This workflow looks for the strain along [001] under uniaxial stress that brings the volume per atom of ZrTaSi4 (F222) to 15.536 Å³, with a tolerance of 0.010 Å³. The calculations use PET-MAD-S 1.6 in UPET. Runs are available only at the following settings: 0, +1, +2 and +3 %.

Starting at 0 %, the calculation returns 15.296 Å³. So far the value is too low. It is known that stretching a crystal usually gives it more volume, and this points to +1 % as the next setting. The run there returns 15.373 Å³. The last two results define a straight line that reaches the target at about +3.1 %. Since the closest setting available is +3 %, the next run uses it and gives 15.531 Å³. With this result inside the tolerance, the workflow stops, having used three runs in total.